# Required biaxial strain in the (001) plane for a given density of InAg (C2/m)

I want to know at what biaxial strain in the (001) plane the density of InAg (C2/m) comes to 9.24 g/cm³, within 0.03 g/cm³, and I determine this from PBEsol calculations run in VASP. The settings open to me are -3.6, -2.4, -1.2 and 0 %. Nothing in between can be run.

Starting point: 0 %, with a result of 9.15 g/cm³. The value so far is too low. Since stretching a crystal usually lowers its density, I moved to −2.4 %, which gave 9.45 g/cm³.

From the last two runs, a linear estimate points to about −0.7 %, so I chose −1.2 % as the nearest available setting. It gives 9.30 g/cm³. I found no setting that works. −1.2 % and 0 % are adjacent settings whose results bracket 9.24 g/cm³, yet both miss it by more than the tolerance. The nearer one is −1.2 %, at 9.30 g/cm³. Linear interpolation puts the target at roughly −0.7 %.